**Search over biaxial strain in the (001) plane for a given band gap in Mg2C3 (Pnnm)**

This section looks for the biaxial strain in the (001) plane at which the band gap of Mg2C3 (Pnnm) is 2.641 eV, within 0.020 eV. All runs use r2SCANh in VASP. All calculations start from structures relaxed with HSE06. The accessible settings are limited to -2, -1, 0, +1 and +2 %, and no intermediate values can be run.

A first run at 0 % yields 2.532 eV. Since the value is too low and a single run gives no direction, a second run follows at +2 %, giving 2.308 eV.

Next, a linear estimate through the last two runs gives about −1.0 %, so the run is made at −1 %, the nearest available. It gives 2.651 eV. The search is complete, since this value is within the tolerance.